### A crystal with the wanted minimum direct gap among crystals that contain molybdenum

Here is how I searched 13 crystals that contain molybdenum for a minimum direct gap of 1.9 eV, within 0.1 eV. The runs used GLLB-SC in GPAW 26.7.0, one candidate at a time. Before these runs, the structures were relaxed with a different method, rVV10. For guidance I used the mean atomic mass, which is known for all of them:

```
candidate  structure  mean atomic mass (u)
WMoTe4          Pmma                131.70
WMoTe3S         P3m1                115.77
MoTe2       P6_3/mmc                117.05
MoSe2       P6_3/mmc                 84.63
MoS2        P6_3/mmc                 53.36
WMoTe4         P-6m2                131.70
Mo4Te7Se          Pm                113.00
Mo2TeS3         P3m1                 69.28
WMoS4          P-6m2                 68.01
WMoSe4         P-6m2                 99.28
W2MoS6            Cm                 72.89
WMoO6             Pm                 46.97
MoTe2            R3m                117.05
```

Earlier results for crystals that contain molybdenum show that those with a higher mean atomic mass mostly have a smaller minimum direct gap. I used that to pick the next candidate.

The first candidate was Mo2TeS3. Its minimum direct gap came out at 0.8 eV.

Too low. Next was WMoO6, with a lower mean atomic mass of 46.97 u. The result was 3.8 eV.

A linear estimate from the last two results points to a mean atomic mass near 61.10 u. The closest remaining candidate is WMoS4 (68.01 u). The result was 1.7 eV.

The result was below the target. So I went to a lower mean atomic mass and chose MoS2 (53.36 u). That gave 1.9 eV.

This one fits, so I stopped here.